You wanted to know what biaxial strain in the (100) plane brings the band gap of Ba3TiSn2O9 (P4/mmm) to 2.15 eV, give or take 0.02 eV. I ran r2SCAN calculations in VASP to find out. The set-up only allows runs at -1.6, -0.8, 0, +0.8 and +1.6 %, so I can't check any intermediate values.

I started at -0.8 %, which gave 2.27 eV.

That is above the target. To see which way the value moves, a second run was needed, and at -1.6 % it gave 2.30 eV.

Going by a straight line through the two most recent runs, the target should lie near +2.40 %. I used the nearest available setting, +1.6 %, which gave 1.87 eV.

The results at -0.8 % and +1.6 % bracket the target, so I went to +0.8 %, between them, and obtained 2.01 eV.

A linear estimate from the last two points puts the target at roughly 0.00 %, so the next run was at 0 %, the closest available setting, giving 2.15 eV.

That falls within the tolerance, so no further runs were needed.

I've listed every run below in the order it was carried out.

| strain (%) | band gap (eV) |
|---|---|
| -0.8 | 2.27 |
| -1.6 | 2.30 |
| 1.6 | 1.87 |
| 0.8 | 2.01 |
| 0 | 2.15 |